## Pressure required for a target Fermi velocity in Zn (hcp)

At which pressure does the Fermi velocity of Zn (hcp) come to 14.981 ×10⁵ m/s, within 0.020 ×10⁵ m/s? Calculations with SCAN in GPAW 26.7.0 answer this. Before these calculations, the structures were relaxed with PBEsol. Calculations can be run only at the following settings: 0, 2, 4, 6 and 8 GPa.

The search begins at 0 GPa. The result is 14.925 ×10⁵ m/s.

The starting setting sat at the edge of what is available, and the value it produced is too low. That leaves only settings on one side. Running 4 GPa next gives 15.144 ×10⁵ m/s.

Because the target lies between the values found at 0 GPa and 4 GPa, the setting 2 GPa in between is tried. It gives 15.044 ×10⁵ m/s.

The target of 14.981 ×10⁵ m/s falls between the results of neighbouring settings 0 GPa and 2 GPa. Neither of these is within the tolerance, and there is no setting in between, so the search stops here. The closer of the two is 0 GPa, with 14.925 ×10⁵ m/s. On a straight line between the two results, 14.981 ×10⁵ m/s would be reached at about 0.9 GPa.